Finding the strain along [010] under uniaxial stress that gives AlSb (Cmcm) a set uniaxial stress

The question is which strain along [010] under uniaxial stress brings the uniaxial stress of AlSb (Cmcm) to -0.25 GPa, within 0.10 GPa. Each run uses PBEsol in VASP 6.6.1. Available settings for runs: -3, -1.5, +1.5 and +3 %, and none in between.

A first calculation at -3 % yields -0.72 GPa.

The current value is too low. As more stretching needs more tensile stress, the search steps to +1.5 % and obtains 0.80 GPa.

A linear estimate from the last two runs puts the target near -1.6 %. The closest setting, -1.5 %, yields -0.32 GPa.

That is close enough to -0.25 GPa, within tolerance, so no further run is made.